Which of these 9 crystals that contain aluminium has an elastic constant C12 of 167.3 GPa, within 3.0 GPa? We find out by running PBE in the unnamed plane-wave code on one candidate at a time. Earlier calculations already give the formation energy of each candidate, so we list them here.

```
candidate   structure  formation energy (eV/atom)
TiNbAl2Ru4       R-3m                       -0.70
TiAlNi2       Heusler                       -0.63
TiNbAlC        P6_3mc                       -0.69
TiAlIr2        P4/mmm                       -0.90
Al2Co          I4/mmm                       -0.41
Al2AsP           P3m1                       -0.55
Al3InO6           R-3                       -2.54
TiAlC2         P4/mmm                       -0.10
ScAlO3            R3c                       -3.21
```

We lean on a trend from earlier results. In crystals that contain aluminium, the ones with a higher formation energy mostly show a lower elastic constant C12, and that tells us where to look.

First up is TiAlIr2. It comes out at 178.8 GPa. Since we're above the target, we try Al2AsP, with its higher formation energy of -0.55 eV/atom. It gives 50.2 GPa. The linear estimate from our last two results points to a formation energy of about -0.87 eV/atom. We take TiNbAl2Ru4, nearest at -0.70 eV/atom, and get 151.3 GPa. So here is where the search ends. The results so far and the rule we follow put the formation energy we want between -0.90 eV/atom and -0.70 eV/atom, but none of the untried candidates falls in that window. The closest we get is TiAlIr2's, at 178.8 GPa.